Screening point defects in crystals that contain bismuth by change in volume per atom

Which of the 11 point defects in crystals that contain bismuth has a change in volume per atom of -8.0 %, give or take 0.1 %? I checked one candidate at a time with PBE+D3(BJ) calculations in VASP. Earlier calculations already give the distance to the site's neighbours of every candidate, listed below.

\begin{tabular}{lrrr}
\hline
candidate & crystal structure & defect & mean distance to neighbours (Å) \\
\hline
BiTeI & P6\_3mc & Se-doped, cell of 24 atoms & 2.9392 \\
In2BiSbTe6 & Cm & Pb-doped, cell of 30 atoms & 3.1493 \\
MnBi2Te4 & R-3m & Cl-doped, cell of 28 atoms & 2.7542 \\
Bi2Sb2Te3Se3 & R3m & Zr-doped, cell of 30 atoms & 2.7437 \\
BiSb3Te5S & R3m & As-doped, cell of 40 atoms & 2.7803 \\
PdBi2 & I4/mmm & Sb-doped, −1.2\% biaxial strain in the (001) plane, cell of 27 atoms & 3.3247 \\
BiTeCl & P6\_3mc & 25\% Sb, +4.5\% biaxial strain in the (0001) plane & 2.9729 \\
BiSb3Te6 & R3m & 16.7\% P & 2.7224 \\
YBi2SbS6 & Cm & 8.33\% Br & 3.0833 \\
BiSe & P-3m1 & 4.17\% S & 3.0196 \\
BiSb3Te4S2 & Cm & Pb-doped, cell of 30 atoms & 2.9499 \\
\hline
\end{tabular}

To choose, I relied on what earlier results show for point defects in crystals that contain bismuth: where the distance to the site's neighbours is larger, the change in volume per atom is mostly larger too.

I started with Cl-doped MnBi2Te4, which gave -0.9 %. Too high, so I picked BiSb3Te6 with 16.7% P, whose distance to the site's neighbours of 2.7224 Å is smaller. Its result was -7.9 %. Since this is within the tolerance, this crystal is the answer, found after two runs.